We are looking among 11 crystals of four elements for one with a formation energy of -0.573 eV/atom, give or take 0.090 eV/atom. Candidates are calculated one by one with PBEsol in VASP.

Here is the mean nearest-neighbour distance of each candidate, taken from earlier calculations:

```
candidate          mean nearest-neighbour distance (Å)
WGe4SnO8 (P2/m)                                 1.9635
Na2Mn2BiAs (P4mm)                               2.7601
Li2Ta3MnO8 (R3m)                                1.9965
CaZn2SbP (Pmmm)                                 2.5810
MgCrPBr (Pmm2)                                  2.4385
Nb2W2CN (P4mm)                                  2.1572
FeCoNiPd (P2/m)                                 2.5290
Cd5HgSe2S4 (P3m1)                               2.5484
InAgAu4Sn6 (P3m1)                               2.8138
LiHf2GaO6 (Pmm2)                                1.9869
Y2CuAgO4 (P-3m1)                                2.0053
```

Earlier work on crystals of four elements gives a useful rule of thumb: larger mean nearest-neighbour distance, mostly higher formation energy. That is what steers the next pick.

For the first candidate, MgCrPBr, the formation energy is -0.284 eV/atom. That is too high, so we move to a crystal with a smaller mean nearest-neighbour distance: Nb2W2CN, at 2.1572 Å. It gives -0.625 eV/atom. This is the crystal we were looking for, so the search stops after two runs.